Which of 13 single layers has an electron affinity of 4.700 eV, within 0.090 eV? The electron affinity is calculated with r2SCAN+D3(BJ) in VASP 6.6.1, one candidate at a time. Structural relaxation was carried out in advance with PBEsol.

The band gap of each candidate is known from earlier calculations and is listed in the following table.

```
candidate	band gap (eV)
MgZnCl4	5.424
SnPb3I8	2.487
Bi2Se3	1.252
CaZnCl4	4.971
Bi2Te3	1.345
Ge3Sn3Se8S4	0.595
GeSn2Se4S2	0.789
SiAs	1.821
GeSnPb6I16	2.421
PbP	0.832
ZnCdCl4	4.959
Si3AsP2	1.851
In2Te5	1.339
```

For single layers, a smaller electron affinity has mostly been found together with a larger band gap in earlier results, and candidates are chosen on this basis.

1. A first calculation is made for In2Te5, giving 3.840 eV.
2. Too low a value calls for a smaller band gap, and Ge3Sn3Se8S4, with 0.595 eV, is calculated next, yielding 5.500 eV.
3. A straight line through the last two results puts the target at a band gap of about 0.954 eV. Of the candidates left, PbP comes nearest, at 0.832 eV. It gives 4.721 eV.

This is the crystal that was sought, and the search ends after three runs.